Using r2SCAN in the unnamed plane-wave code, I looked for the pressure that brings the density of Ti2NiPdSi4 (Pm) to 5.57 g/cm³, to within 0.01 g/cm³. I should say that runs are possible at 0, 1.5, 3 and 4.5 GPa and at nothing in between.

At 0 GPa, the first calculation gave 5.51 g/cm³. Up to now the value is too low. It is known that pressure raises the density. Following that, the search moves on to 3 GPa, where the result is 5.62 g/cm³.

Drawing a straight line through the last two results puts the target at roughly 1.6 GPa. The closest setting I could use was 1.5 GPa, and it gave 5.57 g/cm³. That meets the target within the tolerance, so there was no need to go further. In all, the search used three runs.